Among 14 crystals that contain gallium, we want one whose band gap is 1.43 eV, within 0.10 eV. The band gap comes from r2SCAN+rVV10 calculations in the unnamed plane-wave code, one crystal at a time.

For every candidate, the mean atomic mass is known in advance. Here it is.

| candidate | mean atomic mass (u) |
|---|---|
| Ga2O3 (Cmcm) | 37.49 |
| GaI3 (P2_1/c) | 112.61 |
| GaN (Cmcm) | 41.87 |
| GaN (wurtzite) | 41.87 |
| GaN (I4mm) | 41.87 |
| GaSb (zinc blende) | 95.74 |
| GaSe (R3m) | 74.35 |
| GaAl3N4 (P4/mmm) | 25.84 |
| Ga2S3 (Imm2) | 47.13 |
| GaSe (P-6m2) | 74.35 |
| LiGaO2 (R-3m) | 27.17 |
| GaN (rock salt) | 41.87 |
| GaP (R-3m) | 50.35 |
| Al2GaN3 (Imm2) | 27.62 |

For crystals that contain gallium, earlier results show that a higher mean atomic mass mostly goes with a smaller band gap. We use this to pick the next candidate.

For LiGaO2, the first candidate, the band gap is 4.91 eV.

This is too high. So we pick a crystal with a higher mean atomic mass: GaSb, with 95.74 u. It gives 0.51 eV.

This is too low. So we pick a crystal with a lower mean atomic mass: GaSe (P-6m2), with 74.35 u. It gives 1.43 eV.

This value is close enough to 1.43 eV. We have found our crystal.